**Target band gap in crystals that contain indium: candidate search**

Which of 12 crystals that contain indium has a band gap of 0.564 eV, within 0.070 eV? The band gap is calculated with evGW0@r2SCAN in VASP for one candidate at a time. The calculations use structures relaxed earlier with r2SCAN.

Candidates, with mean atomic mass as already known:

| candidate | structure | mean atomic mass (u) |
|---|---|---|
| InCuSeS | Cc | 72 |
| In3AsP2 | I-4m2 | 80 |
| Hf2InCuO6 | R3 | 63 |
| HfInAu | half-Heusler | 163 |
| GaInN2 | R-3m | 53 |
| Sc2In2As3F3 | C2 | 60 |
| In2O3 | C2/m | 56 |
| GaIn6P7 | R3 | 70 |
| GaIn2Ag3S6 | C2/m | 68 |
| GaInCdO4 | R3m | 52 |
| InAgS2 | R-3m | 72 |
| AlGaIn2Te4 | I-42m | 105 |

Among crystals that contain indium, a higher mean atomic mass mostly goes with a smaller band gap, according to earlier results. The search uses this.

Candidate 1, GaIn6P7: band gap 1.531 eV. Above target. In3AsP2, whose mean atomic mass is higher at 80 u, gives 0.913 eV. Too high. Next is AlGaIn2Te4, with the higher mean atomic mass of 105 u, giving 0.540 eV. This meets the target. Result: AlGaIn2Te4, 0.540 eV, after three runs.